For Sc2SiGeO7 (Cm), we look for the pressure that brings the volume per atom to 12.0 Å³, allowing a tolerance of 0.1 Å³. Each run is a calculation with PBE in VASP. It is worth stating the constraint explicitly: the only settings available for runs are 0, 4, 8 and 12 GPa.

The first run, at 8 GPa, gives 11.7 Å³. The value so far is too low. Since pressure lowers the volume per atom, the next setting should lie on the side this indicates, and so we take 4 GPa, which gives 12.0 Å³. The run at 4 GPa gives 12.0 Å³, close enough to 12.0 Å³, and the search ends after two runs.